Finding the pressure that gives AlB2N3 (Cm) a desired volume per atom

At which pressure does the volume per atom of AlB2N3 (Cm) come to 8.396 Å³, within 0.030 Å³? We settle this by calculations with rev-vdW-DF2 in Quantum ESPRESSO 7.5. Calculations are available only at the following settings: 0, 3, 6 and 12 GPa.

A first calculation at 3 GPa yields 8.848 Å³. With the result too high, we can rely on a simple physical fact: pressure lowers the volume per atom. The setting that this suggests next is 6 GPa, and it gives 8.690 Å³.

The last two runs, joined by a straight line, suggest about 11.6 GPa. We therefore try 12 GPa, the nearest available setting, which gives 8.400 Å³. That is close enough to the target of 8.396 Å³, and the search stops.